Ga4As2PN (I-4): finding the biaxial strain in the (001) plane that gives a chosen density

The target is a density of 5.197 g/cm³ for Ga4As2PN (I-4), to within 0.008 g/cm³. Runs with PET-OMAD-S in UPET at different values of the biaxial strain in the (001) plane are used to locate it. We were able to run the calculations at -1, 0, +1 and +2 %, and at no other settings.

Starting at −1 %, we obtain 5.347 g/cm³. Because stretching a crystal usually lowers its density, a result that is too high tells us which side of the range to try next. We therefore choose 0 % and obtain 5.293 g/cm³. From a straight line through the latest two values, the target falls at roughly +1.8 %. Running the nearest setting, +2 %, gives 5.197 g/cm³. Since this matches the target of 5.197 g/cm³ within the tolerance, no further runs are needed.